## Locating a wanted effective hole mass among crystals that contain sulfur

This section seeks, among 13 crystals that contain sulfur, a crystal whose effective hole mass equals 0.393 mₑ to within 0.030 mₑ, with each candidate calculated in turn using r2SCAN as implemented in VASP 6.6.1. As a starting point, the table below collects the band gap of each candidate, as obtained in earlier calculations.

```
candidate	structure	band gap (eV)
Ge5Te4S	Cm	0.6
Mg4Ga2Ag2Se7S	Pm	2.1
AlAgSeS	I2_12_12_1	2.1
Zn3Cd2HgS6	P3m1	1.3
Mg4HfTiS8	P222_1	1.4
Zn3Cd8HgSe10S2	P1	1.1
ZnCd4Se2S3	R3m	1.0
MgCd2HgS4	Cm	1.5
MgCd2Se2S	P2_1	2.0
Zn5PbSe3S3	Cm	1.4
SiGeS4	I-4	2.8
BaHfS3	P3m1	1.7
Zn2CdS3	I-4m2	2.1
```

The choice of candidates is guided by earlier results for crystals that contain sulfur, in which the effective hole mass is mostly larger where the band gap is larger.

Starting with BaHfS3, the calculation gives an effective hole mass of 0.874 mₑ. With the value too high, the next choice is Ge5Te4S, which has a smaller band gap of 0.6 eV and gives 0.270 mₑ. A linear estimate from the two latest results gives a band gap of about 0.8 eV for the target, and ZnCd4Se2S3, which at 1.0 eV comes nearest among the remaining crystals, gives 0.366 mₑ. This time the result, 0.366 mₑ for ZnCd4Se2S3, meets the target, and three runs were needed in all.